## Screening crystals that contain tungsten for a prescribed formation energy

The aim is to find, among 11 crystals that contain tungsten, a crystal whose formation energy equals −0.41 eV/atom to within 0.03 eV/atom. Candidates are evaluated successively by PBE+D3(BJ) calculations with VASP. The following table gives the mean nearest-neighbour distance of the candidates, taken from previous calculations.

| candidate | structure | mean nearest-neighbour distance (Å) |
|---|---|---|
| W3SnSeS7 | P3m1 | 2.46 |
| WMoTeSe3 | C2/m | 2.56 |
| Ta2NbWSe2S6 | Pm | 2.46 |
| W2TeSe3 | P2_1/m | 2.57 |
| W2Mo2SeS7 | P3m1 | 2.41 |
| W4Te5Se3 | Pm | 2.66 |
| WMo3Te4Se4 | P3m1 | 2.61 |
| TaWTe2Se2 | P-6m2 | 2.67 |
| Ta3WS8 | Imm2 | 2.44 |
| Nb2WSnSe8 | Imm2 | 2.59 |
| TiW3Se2S6 | Imm2 | 2.43 |

For crystals that contain tungsten, prior data suggest that the mean nearest-neighbour distance and the formation energy rise together: a larger mean nearest-neighbour distance mostly coincides with a higher formation energy. This relation is used to guide the search.

1. The initial candidate, WMoTeSe3, returns a formation energy of −0.50 eV/atom.
2. The value lies below the target. The next candidate, Nb2WSnSe8, has a larger mean nearest-neighbour distance of 2.59 Å and gives −0.50 eV/atom.
3. With the result too low, WMo3Te4Se4 is selected for its larger mean nearest-neighbour distance (2.61 Å). Its calculated value is −0.41 eV/atom.

Its result meets the target of −0.41 eV/atom, so this is the crystal that was looked for.